At which pressure does the mean nearest-neighbour distance of In5Bi3 (I4/mcm) reach 3.2200 Å, within 0.0060 Å? We answer this with calculations using PBE in VASP 6.6.1. For this question, the runs are limited to 0, 1, 2 and 4 GPa. Other settings cannot be computed here.

The first run, at 0 GPa, gives 3.2916 Å. So far the value is too high. Here some physics helps: pressure usually brings the atoms closer together. Following that, we try 2 GPa and get 3.2175 Å. Good, that lies within the tolerance of the target value. The search ends here. Between the runs, the value should pass 3.2200 Å at about 1.93 GPa, if we interpolate.